At which biaxial strain in the (010) plane does the mean nearest-neighbour distance of Fe3NiB4 (Imm2) reach 1.9405 Å, within 0.0010 Å? SevenNet-l3i5 calculations in SevenNet are used to find out. Runs are available only at -1.2, 0, +1.2 and +2.4 %.

We begin at +1.2 % and obtain 1.9610 Å. The last result is too high. Given that stretching a crystal usually moves its atoms apart, the search continues with 0 %. The result there is 1.9520 Å. A straight line through the last two runs reaches the target at about -1.5 %. The nearest available setting, -1.2 %, gives 1.9409 Å. The result matches the target of 1.9405 Å within the tolerance, so the search stops after three runs.